The distance to the site's neighbours of KLaIrO4 (I4mm) depends on the share of O replaced by N. Using PBEsol in VASP, we search for the setting that brings it to 2.0562 Å, within 0.0060 Å. Only the settings 0, 5, 12.5 and 25 % can be used in the calculations.

Starting at 25 %, the value comes out as 1.9301 Å. An extreme setting was tried first. Its result falls short of the target, which leaves settings on one side only. Next: 12.5 %, with 1.9416 Å. The value moved toward the target without reaching it. Continuing in the same direction, 5 % gives 1.9462 Å. The last step went in the right direction but not far enough, so the next run is made further on, at 0 %. It gives 2.0542 Å. The result falls within the tolerance, and the search stops after four runs.